## On the choice of biaxial strain in the (0001) plane that gives Al6CoPt3 (P3m1) a desired density

We ask what biaxial strain in the (0001) plane brings the density of Al6CoPt3 (P3m1) to 8.549 g/cm³, allowing a deviation of 0.020 g/cm³. The answer is sought through calculations with PBEsol in VASP. At our disposal are runs at the settings 0, +0.8, +1.6 and +2.4 % and at no others, and it is within this set that the answer has to be found.

The first run, at 0 %, gives 8.785 g/cm³. It is known that stretching a crystal usually lowers its density. With the current value too high, this fixes the side on which the search must continue, and the run with +1.6 % returned 8.601 g/cm³. Drawing a straight line through the last two points, one expects the target near +2.05 %. The run at +2.4 %, the nearest setting to this, yields 8.508 g/cm³. With +1.6 % and +2.4 % adjacent among the available settings and their results lying on opposite sides of 8.549 g/cm³, no setting remains that could satisfy the tolerance. The nearest result, 8.508 g/cm³, comes from +2.4 %. A linear estimate between the two suggests that the target would be met at about +2.05 %.